### Searching films with (100) faces for a given work function

The question is which of 9 films with (100) faces has a work function of 4.8 eV, within 0.1 eV. The work function is calculated with PBE in CP2K, for one candidate at a time.

The following table collects known values. It lists the mean nearest-neighbour distance of each candidate, as found in earlier calculations.

| candidate | crystal structure | film | mean nearest-neighbour distance (Å) |
|---|---|---|---|
| Zr2TiNbSi4(100) | – | 8 Å, Nb at the surface | 2.516 |
| AlNiCu(100) | Imm2 | 5.5 Å | 2.451 |
| Lu2InPd2(100) | P4/mbm | 7.5 Å | 2.835 |
| AlNiPtAs(100) | Pmn2_1 | 3.7 Å | 2.438 |
| NiRhRu2(100) | – | 8 Å, Rh at the surface | 2.574 |
| ScTaAl2(100) | Pmn2_1 | 3.8 Å | 2.673 |
| NiRuGe2(100) | Pmn2_1 | 7.9 Å | 2.403 |
| SnPb2Bi3(100) | – | 9 Å, Pb at the surface | 3.140 |
| NiAs2(100) | Pnnm | 4.7 Å | 2.283 |

For films with (100) faces, a larger mean nearest-neighbour distance mostly goes with a smaller work function. The search uses this as a guide.

First, Zr2TiNbSi4(100) is calculated. The result is 3.9 eV. Since this is too low, NiAs2(100) is chosen next. Its mean nearest-neighbour distance, 2.283 Å, is smaller. It gives 4.7 eV. This crystal is the one sought. The search took two runs.